# Search over share of Re replaced by W for a chosen lattice parameter c of ReO3 (ReO3 type)

For ReO3 (ReO3 type), the share of Re replaced by W is varied until the lattice parameter c reaches 6.5075 Å within 0.0040 Å. All runs use PBEsol in CP2K. Runs are available only at the following settings: 0, 33.3, 66.7 and 100 %.

A first calculation at 0 % gives 6.4709 Å.
Only settings on one side of the first run remain, since that run sat at the end of the range and fell below the target. Running 33.3 % gives 6.5066 Å.
The result matches the target 6.5075 Å within the tolerance, so no further runs are needed.